The aim is to find the pressure at which Cu3Au (Cu3Au type) has a volume per atom of 11.85 Å³, to within 0.06 Å³. Calculations were carried out with PBEsol in GPAW. Only the following settings can be computed: 0, 5, 10, 15 and 20 GPa.

At 0 GPa, the initial calculation yields 12.97 Å³. The result up to this point is too high. Given that pressure lowers the volume per atom, the setting 5 GPa is taken next, and it gives 12.62 Å³. From a linear estimate based on the last two runs, about 16.0 GPa is expected to give the target. The calculation is therefore run at 15 GPa and returns 12.05 Å³. According to a straight line through the last two values, the target should be met at roughly 18.5 GPa. The run at 20 GPa, the nearest setting available, gives 11.82 Å³. This result is close enough to the target, within the stated tolerance, and the search ends at this point.